We seek the thickness of a film with (100) faces at which MgSnO2 (P4/nmm) has a mean nearest-neighbour distance of 2.0268 Å, within 0.0020 Å. The calculations use MACE-MPA-0+D3(BJ) in MACE 0.3.16. We can run the calculation at 4.7, 6.2, 7.8 and 9.3 Å, and at no other setting.

The first run is at 7.8 Å. It gives 2.0341 Å. This is too high. One run does not show which way to go. A second run at 6.2 Å gives 2.0281 Å. The result is close enough to 2.0268 Å. No further run is needed.